Searching crystals that contain sulfur for a given maximum zone-centre phonon frequency without LO shift

I look for a maximum zone-centre phonon frequency without LO shift of 398 cm⁻¹, within 6 cm⁻¹, among 13 crystals that contain sulfur. The calculations are done with PBE+D3(BJ) in the unnamed code, one crystal at a time.

From earlier calculations I already know the mean nearest-neighbour distance of each candidate:

| candidate | mean nearest-neighbour distance (Å) |
|---|---|
| WS2 (R3m) | 2.41 |
| TiSnSe3S (Pm) | 2.54 |
| WSnSeS3 (P3m1) | 2.52 |
| Mo4Te3Se4S (P3m1) | 2.56 |
| CeSO (P3m1) | 2.46 |
| Ta2NiS5 (Cmcm) | 2.34 |
| Bi3SbS6 (R-3m) | 2.73 |
| SnS2 (P6_3mc) | 2.58 |
| CrMoSO5 (Pm) | 1.72 |
| NbWTeS3 (P3m1) | 2.50 |
| TaWS4 (Pmma) | 2.42 |
| WMo3S8 (Cm) | 2.40 |
| Ga2Ag2Se3S (P3m1) | 2.50 |

Within crystals that contain sulfur, earlier results point to a trend: the mean nearest-neighbour distance and the maximum zone-centre phonon frequency without LO shift mostly move in opposite directions. I choose the next candidate with this in mind.

My first choice is Ga2Ag2Se3S, with a result of 309 cm⁻¹. That is too low, so I turn to a crystal with a smaller mean nearest-neighbour distance: WS2, at 2.41 Å. It gives 431 cm⁻¹. From a linear estimate based on the last two results, the target should lie near a mean nearest-neighbour distance of 2.43 Å. The closest remaining candidate is TaWS4 (2.42 Å). It gives 401 cm⁻¹. The result lies within the tolerance of the target, which makes this the crystal I wanted.